## Finding the share of Pt replaced by In that gives PtTeSe (C2/m) a chosen lattice parameter b

The aim is to find the share of Pt replaced by In at which PtTeSe (C2/m) has a lattice parameter b of 3.8991 Å, to within 0.0020 Å. Each trial setting is calculated with r2SCAN+D3(BJ) using VASP. Runs are available at 0, 8.33, 12.5 and 25 % and at no other settings.

The search opens with a run at 12.5 %, which gives 3.9201 Å. The value lies above the target. One point does not show the direction of change, so we try 8.33 % next and get 3.8995 Å. That is within the tolerance, and the search stops here, after two runs in total.